**Biaxial strain in the plane normal to [111] as a route to a target pressure in AlN (zinc blende)**

Calculations with LDA in the unnamed code are used to find the biaxial strain in the plane normal to [111] at which AlN (zinc blende) has a pressure of -6.70 GPa. A deviation of up to 0.50 GPa is accepted. Only -2.08, -0.42, +2.08 and +2.5 % are possible as settings for the runs.

The first setting is +2.5 %, and it gives -7.79 GPa. The current result is too low, and stretching a crystal lowers the pressure in it. The search therefore continues with -0.42 %, which gives 1.46 GPa.

A linear estimate from the last two runs points to about +2.16 %. The closest setting on offer is +2.08 %. It gives -6.59 GPa. That meets the target within the tolerance, so the search finishes with three runs.